At which thickness of a film with (10-10) faces does the electron affinity of PbS (P6_3mc) reach 4.171 eV, within 0.010 eV? PW91 calculations in VASP 6.6.1 answer this. Structures used here come from an earlier relaxation with PBE. The answer is limited to the computed settings, which are 3.6, 7.1, 10.7 and 14.2 Å.

The search begins at 14.2 Å with a result of 4.263 eV.

Because the first run, at the end of the range, gave too high a value, all remaining candidates lie on one side. The next is 10.7 Å, with a result of 4.189 eV.

The last step went the right way but not far enough, so 7.1 Å is next. It gives 4.164 eV.

The result meets the target of 4.171 eV within the tolerance. The search is complete.